A chosen minimum optical phonon frequency for Ti2AlCuO6 (R3), reached by varying the biaxial strain in the (0001) plane

We look for the biaxial strain in the (0001) plane that brings the minimum optical phonon frequency of Ti2AlCuO6 (R3) to 79.91 cm⁻¹ (tolerance 0.80 cm⁻¹), calculating with r2SCAN in the unnamed code. The available settings are -1.2, 0, +1.2 and +2.4 %, and no others.

A first run at −1.2 % comes out at 93.67 cm⁻¹. We started at the end of the range, and the result came out too high. That leaves settings on one side only. Next is +1.2 %, which gives 80.13 cm⁻¹. The search ends at +1.2 %, where 80.13 cm⁻¹ is close enough to 79.91 cm⁻¹.